Using the pressure to reach a target lattice parameter a for B2PN (C2/m)

Here we want to know what pressure brings the lattice parameter a of B2PN (C2/m) to 13.961 Å, within a tolerance of 0.020 Å. Each step is a calculation with PBE+D3(BJ) using VASP. Keep in mind that runs can only be done at the following settings: 0, 0.5, 1 and 1.5 GPa.

Starting at 0 GPa, the result is 14.280 Å. So far the value is too high. Since pressure usually shortens the lattice parameters, the next setting should lie on the side this points to, so we try 1 GPa. It gives 13.962 Å. That is within the tolerance of the target, so the search is finished.